Among 10 crystals that contain tantalum, we look for one with a mean nearest-neighbour distance of 2.5357 Å, within 0.0400 Å. We calculate candidates one by one with PBE in CP2K. We already know the mean atomic mass of every candidate, as the table shows.

| candidate | mean atomic mass (u) |
|---|---|
| TaCrC2 (P4/mmm) | 64.24 |
| Ta3Te5Se (Cm) | 139.98 |
| Li2TaVO6 (R3) | 34.18 |
| Ta3Nb3Ge2 (R32) | 120.85 |
| TaNb2W4 (Fmm2) | 157.45 |
| TaVO5 (P2_1/m) | 44.56 |
| SrLi2Ta2O7 (I4/mmm) | 47.95 |
| Mg7Ta (Fm-3m) | 43.89 |
| HfTa2W2MoC6 (Pm) | 89.67 |
| Ta2Si3Ge (F222) | 86.46 |

The choice follows a trend seen in earlier results for crystals that contain tantalum. Those with a higher mean atomic mass mostly have a larger mean nearest-neighbour distance.

We begin the search with TaVO5 and obtain 1.7873 Å.

Since the value lies below the target, we move to a higher mean atomic mass and take Ta3Te5Se, at 139.98 u. It yields 2.7241 Å.

Joining the last two results with a straight line, we expect the target near a mean atomic mass of 120.79 u. The nearest candidate left is Ta3Nb3Ge2, with 120.85 u. It yields 2.6611 Å.

Linear estimate: a mean atomic mass of about 82.77 u. Among the remaining crystals, Ta2Si3Ge (86.46 u) comes nearest, and its result is 2.5463 Å.

We find our crystal in Ta2Si3Ge, with 2.5463 Å, after four runs.